Selection of a crystal with a target maximum gap near the Fermi level from copper-doped crystals that contain nitrogen

Calculations with r2SCAN in the unnamed plane-wave code were performed for one candidate at a time, in order to identify among 8 copper-doped crystals that contain nitrogen one whose maximum gap near the Fermi level is 1.070 eV, within 0.080 eV. The following table gives the distance to the site's neighbours of the candidates, taken from earlier calculations.

```
candidate  crystal structure                      defect  mean distance to neighbours (Å)
Hf3N4                  I-43d  Cu-doped, cell of 28 atoms                             2.36
ZnGeN2                Pna2_1  Cu-doped, cell of 32 atoms                             2.03
BN                  wurtzite  Cu-doped, cell of 48 atoms                             1.82
Mg2InSbN4             Pmn2_1  Cu-doped, cell of 32 atoms                             2.06
Ba2ZnAsN              P2_1/m  Cu-doped, cell of 40 atoms                             1.88
ZnSiN2                 I-42d  Cu-doped, cell of 40 atoms                             2.03
GaN              zinc blende  Cu-doped, cell of 32 atoms                             1.98
Ge3N4                 P6_3/m  Cu-doped, cell of 42 atoms                             1.88
```

Earlier results for copper-doped crystals that contain nitrogen show that those with a larger distance to the site's neighbours mostly have a smaller maximum gap near the Fermi level. This relation was used to guide the choice of candidates. The calculation for Cu-doped BN, taken first, gave 4.728 eV. Too high a result led to the choice of a crystal with a larger distance to the site's neighbours, namely Cu-doped Hf3N4 (2.36 Å), which yielded 1.043 eV. This crystal is thus the one that was looked for, and no further candidates were calculated.